AlBN2 (P3m1): locating the biaxial strain in the (0001) plane that yields a chosen in-plane stress

The question is at which biaxial strain in the (0001) plane the in-plane stress of AlBN2 (P3m1) reaches 8.835 GPa, within 2.000 GPa. Calculations with PET-OMat-S in UPET 0.3.1 are used to answer it. Only the settings -3, -1.5, +1.5 and +3 % were available for the calculations.

At +3 %, the result was 15.233 GPa. Given that more stretching needs more tensile stress, a value that is too high indicates on which side the next setting should lie. Accordingly, -1.5 % was chosen and gave -9.603 GPa.

A straight line through the last two runs reaches the target at about +1.8 %. The nearest available setting, +1.5 %, gave 8.162 GPa. This result falls within the accepted tolerance around the target of 8.835 GPa. No further setting was tested.